Using VASP 6.6.1 with PBEsol, we search for the biaxial strain in the (10-10) plane at which the maximum zone-centre phonon frequency without LO shift of SiC (P6_3mc) equals 895.4 cm⁻¹, allowing 2.0 cm⁻¹. Runs can be performed at -0.5, 0, +0.5 and +1 %, but not at any intermediate setting.

The first calculation, at 0 %, yields 905.6 cm⁻¹.

The value is above the target. A second run at +1 % is needed to find the direction, and gives 885.5 cm⁻¹.

A straight line through the last two runs reaches the target at about +0.51 %. The nearest available setting, +0.5 %, gives 895.6 cm⁻¹.

That result meets the target of 895.4 cm⁻¹ within the tolerance, and we stop after three runs.